At which number of layers does the band gap of SnO (Pmn2_1) reach 2.842 eV, within 0.050 eV? I answer this with HSE06@PBE calculations in GPAW. I used structures that had already been relaxed with PBE+D3(BJ). Available settings: 1, 2, 3 and 4 layers. Calculations at other settings are not possible.

Run one, at 1 layer: 3.345 eV.

My first run used the setting at one end of the range, and its result came out too high. That leaves only settings on one side, so I ran 3 layers next, which gives 2.459 eV.

The results at 1 layer and 3 layers bracket the target. I try 2 layers in between and get 2.825 eV.

This result lies within the tolerance of the target, and I stop after three runs.